**Finding the pressure that gives Al2Cu (antifluorite) a target volume per atom**

Which pressure gives Al2Cu (antifluorite) a volume per atom of 13.453 Å³, within 0.100 Å³? We address this with PBE+D3 calculations in VASP. Calculations are available only at 0, 5, 10 and 20 GPa.

At 0 GPa, the first calculation yields 15.579 Å³. The result to date is too high. The next step follows from the fact that pressure lowers the volume per atom. Setting 10 GPa gives 14.367 Å³.

Fitting a straight line to the last two points gives roughly 17.5 GPa. The nearest setting we can use is 20 GPa. It returns 13.522 Å³. This agrees with the target within the tolerance, and the search ends.